## Which pressure puts the basal-plane Drude plasma energy of LaC2 (I4/mmm) where we want it

The question is at which pressure the basal-plane Drude plasma energy of LaC2 (I4/mmm) reaches 5.70 eV, within 0.02 eV. I answered it with PBEsol calculations in the unnamed plane-wave code. You can't pick an arbitrary value here. Runs are possible only at 0, 4, 8 and 12 GPa.

I started at 4 GPa, which gives 5.54 eV. Too low, but a single run doesn't show the trend. A second run at 0 GPa gives 5.37 eV. The linear estimate through the last two runs is about 7.8 GPa. Running the nearest setting, 8 GPa, gives 5.69 eV. The result is within the tolerance around the target, which ends the search after three runs.